Finding the biaxial strain in the (001) plane that gives TiNiSn (half-Heusler) the minimum direct gap we want

We want the biaxial strain in the (001) plane at which the minimum direct gap of TiNiSn (half-Heusler) reaches 1.58 eV, within 0.01 eV, and we find it with G0W0@PBE calculations in VASP 6.6.1. We take the crystal structures as relaxed beforehand with PBE, and compute everything here on top of them. We can only run calculations at 0, +0.75, +1.5 and +2.25 %, so those are the settings we have to work with.

Our first try is at +0.75 %, and it comes out at 1.55 eV. That lands below the target. To see which way to go, we run a second time at +2.25 % and get 1.47 eV. A straight line through our last two results says about +0.19 %. We pick 0 %, the setting nearest to it, and get 1.58 eV. That is within the tolerance, so we stop here after three runs.